The question here is which biaxial strain in the (0001) plane brings the volume per atom of ScGaIn2O6 (R3) to 11.40 Å³, within 0.04 Å³. I ran PBEsol in SIESTA 5.4.2 to find it. The available runs cover -3, -1.5, 0, +1.5 and +3 % and nothing in between.

The run at 0 % comes out at 11.75 Å³.

With the value too high, I used what is known from physics: stretching a crystal usually gives it more volume. That pointed me to −3 %, and the run gave 11.40 Å³.

This lies close enough to the target of 11.40 Å³, and I stopped after two runs.